# Selecting among crystals that contain cobalt by longitudinal speed of sound

The question to be answered is which of 9 crystals that contain cobalt has a longitudinal speed of sound of 7.1 km/s, within 0.1 km/s. The longitudinal speed of sound is calculated for one candidate at a time with PBE in the unnamed plane-wave code.

For each candidate, the mean nearest-neighbour distance has been calculated previously. These values are collected in the table.

<table>
<tr><th>candidate</th><th>structure</th><th>mean nearest-neighbour distance (Å)</th></tr>
<tr><td>CoCO3</td><td>R-3c</td><td>1.4608</td></tr>
<tr><td>AlCo2O4</td><td>spinel</td><td>1.8719</td></tr>
<tr><td>YCoO3</td><td>Pnma</td><td>2.0042</td></tr>
<tr><td>Ti4Co4SbAs3</td><td>P-43m</td><td>2.4453</td></tr>
<tr><td>CoSi2</td><td>I4/mmm</td><td>2.3381</td></tr>
<tr><td>Al2CoCu</td><td>Heusler</td><td>2.5276</td></tr>
<tr><td>Al2CoRh</td><td>P4/mmm</td><td>2.5181</td></tr>
<tr><td>CoSi</td><td>P2_13</td><td>2.3163</td></tr>
<tr><td>TiCo2Sn</td><td>Heusler</td><td>2.6374</td></tr>
</table>

For crystals that contain cobalt, earlier results indicate that the longitudinal speed of sound is mostly lower where the mean nearest-neighbour distance is larger. This trend is used in choosing the next candidate. Al2CoRh is calculated first. The result is 6.8 km/s. Since the result falls short of the target, the next candidate should have a smaller mean nearest-neighbour distance. CoSi2 is chosen (2.3381 Å), and 7.1 km/s is obtained. The crystal sought has thus been found, after two runs.